The band gap of Mn2PCl (R-3m) depends on the pressure. We look for the pressure at which it equals 2.011 eV, within 0.008 eV. All runs use PBE+U in VASP. All crystal structures had been optimized with PBE before the calculations. Runs are possible only at the settings 0, 1.5, 3, 4.5 and 6 GPa.

The first run is at 3 GPa. It gives 1.926 eV.
The result is below the target. To learn which way the value moves, we run at 0 GPa. This gives 2.008 eV.
That is close enough to 2.011 eV. No further run is needed.